# Quasiparticle mass enhancement across crystals that contain sulfur: a screening study

The question is which of 14 crystals that contain sulfur has a quasiparticle mass enhancement of 1.576, within 0.020. The quasiparticle mass enhancement is calculated for one candidate at a time with PBEsol+DMFT in w2dynamics. Before these calculations, all structures were relaxed with r2SCAN+D3(BJ). The DMFT results are for the paramagnetic state at 600 K. From earlier calculations, the maximum instantaneous d-shell moments of the candidates are as follows.

```
candidate         max. instantaneous moment of a d shell (μB)
Nb2S3O (Pm)                                               1.7
TaNbS4 (P-3m1)                                            1.7
NbS2 (P6_3/mmc)                                           1.7
V2WSe4S2 (P3m1)                                           1.9
NbSn3S8 (P-3m1)                                           1.7
Zr2TiVS8 (P-3m1)                                          1.9
VWS4 (Cm)                                                 1.8
VSb2S6 (R3)                                               1.9
TaNbS4 (C2/m)                                             1.7
NbW2MoS8 (Pmm2)                                           1.7
Nb2SO3 (Pm)                                               1.6
TiS2 (Pa-3)                                               1.4
TiSeS (P6_3mc)                                            1.5
Nb2WS6 (P-6m2)                                            1.7
```

Guiding the choice is a trend seen in earlier results for crystals that contain sulfur, where a larger maximum instantaneous d-shell moment mostly goes with a larger quasiparticle mass enhancement.

The search opens with Nb2SO3, which gives 1.103.

The value lies below the target, so the search turns to a larger maximum instantaneous d-shell moment and takes V2WSe4S2, at 1.9 μB. This gives 1.566.

Thus the crystal being looked for is found after two runs.